Determination of the pressure at which NbSiC2 (P6_3mc) reaches a specified lattice parameter a

The following runs, performed with r2SCAN in the unnamed plane-wave code, seek the pressure that brings the lattice parameter a of NbSiC2 (P6_3mc) to 3.1876 Å, with a tolerance of 0.0040 Å. Calculations are available only at the following settings: 0, 5, 10 and 20 GPa.

The first run, at 0 GPa, gives 3.2209 Å. So far the result is too high. It is known that pressure usually shortens the lattice parameters. The search therefore moves to 5 GPa, which yields 3.1972 Å.

Although the last step brought the value closer to the target, it was insufficient, and a run at 10 GPa, further along, follows. It yields 3.1757 Å. No available setting meets the tolerance. The target of 3.1876 Å lies between the results for the neighbouring settings 5 GPa and 10 GPa, but neither is close enough. The closer of the two is 5 GPa, with 3.1972 Å. Linear interpolation between the two results reaches the target at about 7.2 GPa.

For reference, all runs are summarised below in chronological order.

```
pressure (GPa)   a (Å)
0               3.2209
5               3.1972
10              3.1757
```